Choosing one of the crystals of space group P-4m2 by its minimum optical phonon frequency

I tried to identify which of 9 crystals of space group P-4m2 has a minimum optical phonon frequency matching 33.5 cm⁻¹ within 3.0 cm⁻¹. For this I ran MACE-MPA-0 calculations in MACE, one candidate at a time. For each candidate, the bulk modulus is known from earlier calculations, as shown in the following table.

| candidate | bulk modulus (GPa) |
|---|---|
| Mg2PbP2 | 60.6 |
| Cs2K3NaTeO2 | 17.3 |
| NbFeCo3Cu3 | 175.0 |
| RbTaCuN2 | 51.6 |
| Mg2Fe3Co3C2 | 165.9 |
| TiCo3Ru3Mo | 227.0 |
| ZrSnC2 | 100.9 |
| V3Ga2Fe3C2 | 195.5 |
| TaIr2Mo5 | 256.5 |

Since earlier results for crystals of space group P-4m2 show that a higher bulk modulus mostly means a higher minimum optical phonon frequency, I used the bulk modulus to decide where to look next. The search started with ZrSnC2, whose minimum optical phonon frequency turned out to be 94.2 cm⁻¹. Because the result was too high, I looked for a lower bulk modulus and chose Cs2K3NaTeO2 at 17.3 GPa. I got 34.7 cm⁻¹. So this is the crystal I was searching for, and I stopped at this point.